### Finding the biaxial strain in the (001) plane that gives ZrSi2GeO8 (C2/m) a chosen density

Our goal: tune the biaxial strain in the (001) plane until the density of ZrSi2GeO8 (C2/m) comes to 5.118 g/cm³, to within 0.006 g/cm³. Each run is a PET-OMAD-S calculation done in UPET. The settings we can run are 0, +0.8, +1.6 and +2.4 %, and those are the only ones available to us.

We begin at +2.4 %, which gives 5.004 g/cm³. The value so far is too low. We know that stretching a crystal usually lowers its density, so the next setting should be on the side this points to. That is +1.6 %, and it gives 5.042 g/cm³. Putting a straight line through the last two results puts the target at roughly 0.00 %. The closest setting is 0 %, and there we get 5.120 g/cm³. That is within the tolerance of the target, so the search ends here.